We looked for the biaxial strain in the (100) plane at which the minimum direct gap of PbZrO3 (Amm2) comes to 2.822 eV, give or take 0.010 eV. All runs were done with PBEsol in VASP. The available runs cover -3, -1.5, 0, +1.5 and +3 %, and nothing in between or beyond.

At +1.5 %, the first result is 2.895 eV. This is too high. A single run can't tell us which way to move, so the next run is at −1.5 %, giving 2.737 eV.

The last two points, joined by a straight line, hit the target at about +0.1 %. At 0 %, the nearest setting on offer, the result is 2.826 eV. This lands within the tolerance around the target of 2.822 eV, so no further runs are needed.